Which biaxial strain in the (001) plane gives SiO2 (rutile) a minimum optical phonon frequency of 213.1 cm⁻¹, within 0.6 cm⁻¹? This is determined with PBEsol in the unnamed plane-wave code. Runs are possible only at the following settings: -2, -1, 0, +1 and +2 %.

At 0 % the result is 216.1 cm⁻¹. This is too high, and one run does not show which way to go. A second run at +2 % gives 221.6 cm⁻¹. A straight line through the last two runs reaches the target at about -1.1 %. The nearest available setting, -1 %, gives 212.9 cm⁻¹. The result is within the tolerance, and the search stops.